### Al3Ga3AsP5 (P3m1): biaxial strain in the (0001) plane needed for a given minimum direct gap

Al3Ga3AsP5 (P3m1), minimum direct gap. Want 1.270 eV, within 0.010 eV. Will scan biaxial strain in the (0001) plane. PBEsol calculations in VASP. The available settings are -0.5, 0, +0.5 and +1 %. Nothing in between can be run.

First calculation at 0 % gives 1.337 eV. Over the target. A second setting is needed, -0.5 %. Result is 1.404 eV. From a straight line through the last two results: about +0.50 %. Nearest setting, +0.5 %, gives 1.270 eV. This is within the tolerance of the target. The search ends.